# Mean nearest-neighbour distance of CoAs3 (Im-3) as a function of shear strain between [001] and [110]

Calculations with MACE-MPA-0 in MACE are used to find the shear strain between [001] and [110] at which the mean nearest-neighbour distance of CoAs3 (Im-3) comes to 2.342 Å, allowing a deviation of 0.001 Å. The available settings are restricted to 0, +1.5, +3 and +4.5 %, and no intermediate values can be computed.

The first run, at 0 %, gives 2.348 Å. A value that is too high at the extreme setting used first confines the search to one side. Accordingly, the next run is made at +1.5 % and gives 2.345 Å. A linear estimate from the last two results places the target near +3.0 %. The run is therefore made at +3 %, the closest setting available, and yields 2.342 Å. This value lies within the tolerance, so no further runs are needed.